Question: at which share of N replaced by C does the lattice parameter a of ZrN (rock salt) reach 4.672 Å, within 0.006 Å? We answer it with calculations using PBE in VASP. The available settings are 0, 25, 50, 75 and 100 %. There are no runs at any other setting.

First run, at 100 %: 4.710 Å. We started at one end of the settings and landed too high. So the search continues on the only side left, with 75 %, giving 4.682 Å. Closer, but not there yet. Further in the same direction, at 25 %, we get 4.624 Å. Between 25 % and 75 % the result crosses the target. So 50 % next, giving 4.653 Å. No available setting hits 4.672 Å within the tolerance. The two neighbours 50 % and 75 % bracket it, and of these 75 % is closer, at 4.682 Å. Linear interpolation between them puts the target at about 66 %.